Which of 11 crystals of four elements has an effective electron mass of 0.27 mₑ, within 0.05 mₑ? The effective electron mass is calculated for one candidate at a time with PBEsol in SIESTA 5.4.2.

The following values of band gap come from earlier calculations on the candidates.

<table>
<tr><th>candidate</th><th>structure</th><th>band gap (eV)</th></tr>
<tr><td>ScCdPS</td><td>R3m</td><td>1.900</td></tr>
<tr><td>Al2Ga3InN6</td><td>Cm</td><td>1.872</td></tr>
<tr><td>Mg2Hg3SeS4</td><td>R3m</td><td>0.485</td></tr>
<tr><td>YGaIn2N4</td><td>Pm</td><td>0.661</td></tr>
<tr><td>CaMgAl4O8</td><td>F-43m</td><td>4.427</td></tr>
<tr><td>Cs2ScCuCl6</td><td>P-3m1</td><td>1.817</td></tr>
<tr><td>BaSrTi2O6</td><td>Pm</td><td>1.923</td></tr>
<tr><td>Zn4TeSeS2</td><td>R3m</td><td>0.312</td></tr>
<tr><td>TaNbV2O10</td><td>Pm</td><td>1.658</td></tr>
<tr><td>Y2ScAlO6</td><td>R-3</td><td>4.380</td></tr>
<tr><td>ScAl2InN4</td><td>P4mm</td><td>0.598</td></tr>
</table>

Among crystals of four elements, a larger band gap has mostly gone with a larger effective electron mass in earlier results, and the search uses this as a guide. The first candidate is CaMgAl4O8, with an effective electron mass of 0.37 mₑ. Since the value is too high, the search turns to a smaller band gap, choosing Y2ScAlO6 (4.380 eV). It gives 0.82 mₑ. This step, to Y2ScAlO6, went against the rule of thumb and away from the target. The band gap is therefore not everything, and the search continues. To bring the value down, a crystal with a smaller band gap is chosen: BaSrTi2O6, at 1.923 eV. It gives 0.61 mₑ. Too high, so ScAl2InN4 is tried next, with a smaller band gap of 0.598 eV. Its result is 0.27 mₑ. Since the value is within the tolerance, this crystal is the answer, and no further crystals need to be checked.